To find a minimum direct gap of 0.25 eV within 0.06 eV among 11 crystals that contain arsenic, we calculated the candidates one at a time with AM05 in VASP. The candidates and their known values of mean atomic mass are listed below.

<table>
<tr><th>candidate</th><th>structure</th><th>mean atomic mass (u)</th></tr>
<tr><td>BAs</td><td>zinc blende</td><td>43</td></tr>
<tr><td>Al4CdAs4S</td><td>R3m</td><td>55</td></tr>
<tr><td>Al4In4Sb3AsP4</td><td>R3m</td><td>71</td></tr>
<tr><td>CaAsO3</td><td>Fm-3m</td><td>33</td></tr>
<tr><td>Li4AsH</td><td>I4_1/a</td><td>17</td></tr>
<tr><td>Al2AsP</td><td>P-4m2</td><td>40</td></tr>
<tr><td>RuAs2</td><td>Pnnm</td><td>84</td></tr>
<tr><td>GaAlAs2</td><td>P3m1</td><td>62</td></tr>
<tr><td>AlGa2As3</td><td>Imm2</td><td>65</td></tr>
<tr><td>Mg3As2</td><td>P-3m1</td><td>45</td></tr>
<tr><td>SrCd2As2</td><td>P-3m1</td><td>92</td></tr>
</table>

For crystals that contain arsenic, earlier results point to a rule: a higher mean atomic mass usually means a smaller minimum direct gap. That guides the choice of candidates.

A first calculation for GaAlAs2 gives a minimum direct gap of 0.73 eV. The result is above the target, so the next candidate should have a higher mean atomic mass. Al4In4Sb3AsP4, with 71 u, comes out at 0.29 eV. So this is the crystal we were looking for.